Sought here is the strain along [001] under uniaxial stress that gives BaTi2PbO6 (Amm2) a minimum direct gap of 2.577 eV within 0.010 eV. The values come from PBEsol in GPAW. Sampling is restricted to -1.6, -0.8, 0, +0.8 and +1.6 %, with nothing in between.

Starting at 0 % yields 2.436 eV.
With the value below target and no direction yet known, a run at -0.8 % follows and yields 2.367 eV.
Following a straight line through the last two runs leads to about +1.63 %. At +1.6 %, nearest to that, the result is 2.574 eV.
The target of 2.577 eV is met within the tolerance, and the search is complete after three runs.